We searched for the biaxial strain in the (110) plane that gave VMoC2 (P4/mmm) a volume per atom of 10.17 Å³, within 0.02 Å³. The calculations used PBE in CP2K. We could run the calculations at 0, +0.75, +1.5 and +2.25 % and at no other settings.

The first run was at 0 %. It gave 9.83 Å³. The current value was too low. The next step followed from the fact that stretching a crystal usually gives it more volume. We chose +0.75 %. It gave 9.94 Å³. Fitting a straight line to the last two points gave about +2.32 %. At +2.25 %, the nearest available setting, the value was 10.18 Å³. The result was close enough to the target of 10.17 Å³. The search ended after three runs.